The strain along [0001] under uniaxial stress is sought at which BaAlGeH (P3m1) has a volume per atom of 20.743 Å³ within 0.020 Å³. Each run is a PBEsol calculation in SIESTA. The choice of setting is restricted to -1.6, -0.8, 0, +0.8 and +1.6 %.

Starting at 0 % gives 20.846 Å³. The value so far is too high. Since stretching a crystal usually gives it more volume, the next setting is -1.6 %, which gives 20.620 Å³.

The last two runs, joined by a straight line, reach the target at about -0.73 %. The run at -0.8 %, the nearest setting, yields 20.733 Å³. The result is within the tolerance, so the search stops here, after three runs.